This memo describes a search among 14 crystals of space group Imm2 that contain nitrogen for a crystal whose density is 7.180 g/cm³, within 0.200 g/cm³. Each candidate is calculated in turn with SevenNet-0 in SevenNet 0.13.0.

For each candidate, the mean atomic mass is already known and is given in the following table.

| candidate | mean atomic mass (u) |
|---|---|
| HfTiTaN3 | 74.89 |
| TaNbCrN3 | 61.31 |
| TaNb5N6 | 60.79 |
| Ga3As2N | 62.17 |
| GaIn2N3 | 56.90 |
| ZrHf2CN2 | 81.37 |
| Hf2Ti2NbC2N3 | 61.17 |
| ZrHfWN3 | 82.60 |
| Sc2Ga2InN5 | 41.42 |
| YScAlN3 | 33.81 |
| YInN2 | 57.94 |
| ZrTiNbN3 | 45.67 |
| Nb2CrCN2 | 46.31 |
| Hf2TiCN2 | 74.15 |

In earlier results for crystals of space group Imm2 that contain nitrogen, the mean atomic mass and the density mostly rise together, so that a higher mean atomic mass tends to mean a higher density. The candidates are picked with this in mind.

First, ZrTiNbN3 is calculated, giving 6.864 g/cm³.

The result is below the target. We therefore move to a crystal with a higher mean atomic mass, namely Nb2CrCN2 (46.31 u), which gives 7.290 g/cm³.

This is the crystal the search was looking for.